Density of crystals that contain iridium and selection of a candidate

For 12 crystals that contain iridium, the task is to find one whose density equals 11.9 g/cm³ within 0.4 g/cm³, by calculating the density of single candidates in UPET with PET-OMat-S.

Known values of the mean atomic mass for all candidates are given in the following table.

| candidate | structure | mean atomic mass (u) |
|---|---|---|
| La2CeIr9 | R3m | 178.99 |
| TiIrSi2 | P2_1/m | 74.06 |
| CuIr | WC type | 127.88 |
| Al6CuPt3Ir2 | Cmmm | 99.59 |
| Fe3PdIr3 | R3 | 121.52 |
| Cu2AgIr | P2/m | 106.80 |
| PtIr3Si3Ge | Pm | 116.08 |
| Sr2IrO4 | I4/mmm | 61.64 |
| Sr2CoIrO6 | I4/m | 52.24 |
| NiIrGe2 | Pmc2_1 | 99.04 |
| PdIr4Si | P-6m2 | 150.56 |
| SrIrGe3 | I4mm | 99.55 |

For crystals that contain iridium, earlier results indicate that the density is mostly higher where the mean atomic mass is higher. The candidates are chosen on this basis.

A first calculation for CuIr gave a density of 15.7 g/cm³.

As the last result is too high, NiIrGe2, with a lower mean atomic mass (99.04 u), was calculated next and gave 11.1 g/cm³.

A linear estimate from the last two points places the target near a mean atomic mass of 104.06 u. The closest remaining candidate is Cu2AgIr, at 106.80 u, which yielded 12.6 g/cm³.

A straight line through the last two results put the target at a mean atomic mass of about 103.18 u. Of the remaining candidates, Al6CuPt3Ir2 came nearest (99.59 u) and gave 11.7 g/cm³.

The target is met by Al6CuPt3Ir2, at 11.7 g/cm³. The search required four runs.